We look for the biaxial strain in the (010) plane that brings the density of SrZrCo4Ge4 (C2/m) to 7.60 g/cm³, within 0.01 g/cm³, calculating each setting with PBEsol in GPAW 26.7.0. The settings available for the runs are 0, +0.75, +1.5 and +2.25 %, and no others.

The search opens with a run at +2.25 %, which gives 7.44 g/cm³. The value so far is too low. Since stretching a crystal usually lowers its density, we move to +0.75 %, which gives 7.56 g/cm³. A straight line through the last two runs reaches the target at about +0.25 %. The nearest available setting is 0 %, which gives 7.62 g/cm³. No setting meets the tolerance. The target 7.60 g/cm³ falls between 0 % and +0.75 %, two neighbouring settings, and the closer of the two is 0 % at 7.62 g/cm³. Interpolating linearly between them gives about +0.25 %.